Aim: a crystal among 12 films that contain silicon with a work function of 4.25 eV, within 0.02 eV. Method: PBE in VASP 6.6.1, one candidate at a time.

For each candidate the mean nearest-neighbour distance is available from earlier calculations and is listed here.

| candidate | crystal structure | film | mean nearest-neighbour distance (Å) |
|---|---|---|---|
| ZrTa2Si6(001) | C222 | 13.4 Å | 2.596 |
| CoNi2Si6(100) | Immm | 5.7 Å | 2.318 |
| PtIrSi2(010) | Pmc2_1 | 18.2 Å | 2.403 |
| CoCuSi2(100) | Pmn2_1 | 5.1 Å | 2.251 |
| CoNi3Si3Sn(100) | – | 8 Å, Sn at the surface | 2.307 |
| TiCo2MoSi2(100) | Pmn2_1 | 7.2 Å | 2.330 |
| MoSiGe(110) | I4mm | 4.6 Å | 2.530 |
| MoSi2(0001) | P6_222 | 8.8 Å | 2.502 |
| ZrSiGe(010) | Fdd2 | 11.4 Å | 2.639 |
| NiIrSiGe(100) | Pmn2_1 | 7.1 Å | 2.338 |
| RuSi(001) | P2_13 | 9.5 Å | 2.417 |
| NiPdSi2(010) | Pmc2_1 | 11.9 Å | 2.350 |

Guide for the search: among films that contain silicon, earlier results show that a larger mean nearest-neighbour distance mostly comes with a smaller work function. I start with NiPdSi2(010). Its work function comes out as 4.30 eV. The last value is too high. I continue with PtIrSi2(010), whose mean nearest-neighbour distance of 2.403 Å is larger, and get 4.70 eV. The result for PtIrSi2(010) moved away from the target, against the rule of thumb. The mean nearest-neighbour distance is clearly not all that counts. I continue the search. With the result above the target, I go to a larger mean nearest-neighbour distance and calculate MoSiGe(110) (2.530 Å). It gives 4.24 eV. The result is close enough to 4.25 eV, so this crystal is my answer.